# Selection among films with (10-10) faces by ionisation energy

Here the aim was an ionisation energy of 3.998 eV, within 0.200 eV, among 10 films with (10-10) faces. Each candidate was calculated in turn at the PBE level in CP2K 2026.2. Each structure had been relaxed with PBEsol before the present calculations.

Earlier calculations provide the band gap for every candidate, as given below.

| candidate | crystal structure | film | band gap (eV) |
|---|---|---|---|
| AlF3(10-10) | R-3c | 5.7 Å | 5.97 |
| CuScO2(10-10) | R-3m | 5.5 Å | 0.80 |
| LiBr(10-10) | wurtzite | 14.3 Å | 4.89 |
| Li3P(10-10) | P6_3/mmc | 7.3 Å | 0.49 |
| Sc2GaN3(10-10) | P-3m1 | 8.1 Å | 0.82 |
| Cs3RbI2Br2(10-10) | R-3m | 4.5 Å | 0.46 |
| ZnTe(10-10) | wurtzite | 14.8 Å | 1.64 |
| SiC(10-10) | wurtzite | 8.0 Å, H-capped | 3.08 |
| LuF3(10-10) | P-3m1 | 13.4 Å | 6.88 |
| LiAgCl2(10-10) | R-3m | 5.4 Å | 2.60 |

The choice of the next candidate was based on earlier results for films with (10-10) faces, in which a larger band gap mostly accompanies a higher ionisation energy.

1. For LiAgCl2(10-10), the first candidate, the calculated ionisation energy is 6.076 eV.
2. Being too high, the value calls for a smaller band gap. For Cs3RbI2Br2(10-10), with 0.46 eV, the result is 2.926 eV.
3. Assuming a linear relation between the last two points, the target corresponds to a band gap of roughly 1.19 eV. Among the candidates left, Sc2GaN3(10-10) is closest at 0.82 eV, and it yields 4.208 eV.
4. With the value above the target, we turned to Li3P(10-10), whose band gap is smaller at 0.49 eV, giving 3.889 eV.

No other candidates were needed, because this crystal meets the target of 3.998 eV within the tolerance.